## Finding the biaxial strain in its plane that gives BiSbSe3 (single layer) a target maximum zone-centre phonon frequency without LO shift

The target here is a maximum zone-centre phonon frequency without LO shift of 209.9 cm⁻¹ for BiSbSe3 (single layer), accepted within 0.6 cm⁻¹. Runs at different values of the biaxial strain in its plane are calculated with MACE-MPA-0 in MACE until one meets it. Calculations are possible at 0, +1, +2 and +4 %. Settings in between these values are not covered.

The first run, at 0 %, gives 214.5 cm⁻¹. The first run used the setting at one end of the available range, and its result was too high. Only settings on one side of it remain, so the next run uses +1 %, which gives 212.3 cm⁻¹. A straight line through the last two runs reaches the target at about +2.1 %. The nearest available setting is +2 %, which gives 209.8 cm⁻¹. With this result inside the tolerance, the workflow stops, having used three runs in total.